### Matching a wanted longitudinal speed of sound among crystals that contain beryllium

Which of 9 crystals that contain beryllium has a longitudinal speed of sound of 3.2 km/s, within 0.1 km/s? We calculate the longitudinal speed of sound for one candidate at a time, with PBEsol in GPAW 26.7.0.

The mean atomic mass of each candidate is already known:

| candidate | structure | mean atomic mass (u) |
|---|---|---|
| MgBeHg2Te4 | P3m1 | 118 |
| BeHg3S4 | P-43m | 92 |
| Na2Be2SbAs | P-6m2 | 43 |
| K4BeSb2 | R-3m | 58 |
| Be3HgS4 | P-43m | 44 |
| BeCdSeS | R3m | 58 |
| BeCuS2 | P-4m2 | 34 |
| TiBeSi | P6_3/mmc | 28 |
| K2Be2SbAs | P-6m2 | 49 |

Among crystals that contain beryllium, a higher mean atomic mass has mostly gone with a lower longitudinal speed of sound in earlier results, and the choice follows this.

1. Starting with BeCuS2, we obtain a longitudinal speed of sound of 6.2 km/s.
2. Above target. The next candidate, BeHg3S4, has a higher mean atomic mass of 92 u and gives 3.8 km/s.
3. Since the value is too high, we pick MgBeHg2Te4, whose mean atomic mass is higher at 118 u. The result is 3.1 km/s.

With the target, 3.2 km/s, met, this is the crystal sought. The search ends after three runs.